## Adjusting thickness of a film with (001) faces to bring Ta2ZnO6 (P4_2/mnm) to a target electron affinity

Target for Ta2ZnO6 (P4_2/mnm): an electron affinity of 4.883 eV, within 0.050 eV. I vary the thickness of a film with (001) faces and calculate each setting with PBEsol in Quantum ESPRESSO. The settings available to me are 4.6, 9.2, 13.7 and 18.3 Å, and no others.

Run 1, at 18.3 Å, gives 4.742 eV. With the first run at an end of the range and its value too low, only settings on one side remain. I tried 9.2 Å and got 4.899 eV. Close enough to 4.883 eV. I stop the search after two runs.